Finding the biaxial strain in the (0001) plane at which Si3SnC4 (P3m1) reaches a given electronic permittivity

Which biaxial strain in the (0001) plane gives Si3SnC4 (P3m1) an electronic permittivity of 7.882, to within 0.006? Calculations with PBE in VASP are used to find out. Consider only 0, +0.75, +1.5 and +2.25 %, since runs at any other setting are not possible here.

At 0 %, the calculation yields 7.805. At the outermost setting the value is too low. The remaining candidates all lie on one side, and the next is +1.5 %. This run gives 7.882. The target is met at +1.5 %, where the calculation gives 7.882. This required two runs.